# Pressure as a means to set the change in volume per atom of GaCuSe2 (I-42d)

The target is a change in volume per atom of -4.454 % ± 0.200 % for GaCuSe2 (I-42d). The required pressure is found from PET-OMat-S runs in UPET 0.3.1. The accessible settings are restricted to 1, 2, 3 and 4 GPa.

We begin at 2 GPa and obtain -3.013 %. This is too high, and one run does not show the direction, so a second run follows at 1 GPa. It gives -1.572 %. A straight line through the last two runs reaches the target at about 3.0 GPa. The nearest available setting, 3 GPa, gives -4.353 %. The result lies within tolerance, so the search stops after three runs.